The question here is which of 12 crystals of two elements has a density of 3.522 g/cm³, within 0.300 g/cm³. The density is calculated for one candidate at a time with PET-MAD-S 1.6+D3(BJ) in UPET 0.3.1. The mean atomic mass of every candidate is already known and is listed in the table below.

```
candidate    structure  mean atomic mass (u)
CuCl          I4_1/amd                 49.50
InBr3             C2/m                 88.63
Hf3N4            Fd-3m                 84.50
MgF2              Imma                 20.77
Ge3Sn            P-6m2                 84.15
GaSe            P6_3mc                 74.35
SiO2              Ima2                 20.03
HfO2              Pa-3                 70.16
HfSe2             Pa-3                112.14
TiC        zinc blende                 29.94
BaC2              C2/m                 53.78
HgBr2         P4_2/nmc                120.13
```

In earlier results for crystals of two elements, crystals whose mean atomic mass is higher mostly have a density that is higher, which serves as a guide for the selection.

1. For CuCl, the first crystal calculated, the density is 4.149 g/cm³.
2. This is too high, so the next candidate should have a lower mean atomic mass. The choice is TiC, whose mean atomic mass is 29.94 u, and it gives 3.839 g/cm³.
3. With the last result too high, MgF2 is chosen next for its lower mean atomic mass of 20.77 u. Its calculation gives 1.933 g/cm³.

No crystal found in the search reaches 3.522 g/cm³, and the workflow therefore closes after three runs. Following the rule used to choose candidates, and in light of the values already computed, the mean atomic mass of the wanted crystal is expected to lie between 20.77 u and 29.94 u. None of the untried candidates does, so the search ends with TiC's 3.839 g/cm³ as the closest result.